### The biaxial strain in the (110) plane at which ZnS (zinc blende) reaches a chosen phonon-limited hole mobility at 300 K in the strained plane

We look for the biaxial strain in the (110) plane that brings the phonon-limited hole mobility at 300 K in the strained plane of ZnS (zinc blende) to 83.7 cm²/(V s), allowing a deviation of 3.0 cm²/(V s). Each run uses r2SCAN in VASP. The mobility also draws on other calculations: HSE06 bands from VASP, and GGA electron–phonon couplings from Quantum ESPRESSO. Runs are possible at -2, -1, 0, +1 and +2 % and at no other setting.

A first run is made at 0 %, and it gives 44.2 cm²/(V s). The value is below the target. With only one run, the direction is not yet known, so we try +1 % as well and obtain 32.8 cm²/(V s). The direction was wrong, so we go to the other side and run at -2 %. The result is 84.8 cm²/(V s). This is within the tolerance of the target, so the search ends here. An interpolation between the runs places exactly 83.7 cm²/(V s) at about -1.95 %.

To close, the runs are gathered in one table, kept in the order in which they were made.

| strain (%) | phonon-limited hole mobility at 300 K in the strained plane (cm²/(V s)) |
|---|---|
| 0 | 44.2 |
| 1 | 32.8 |
| -2 | 84.8 |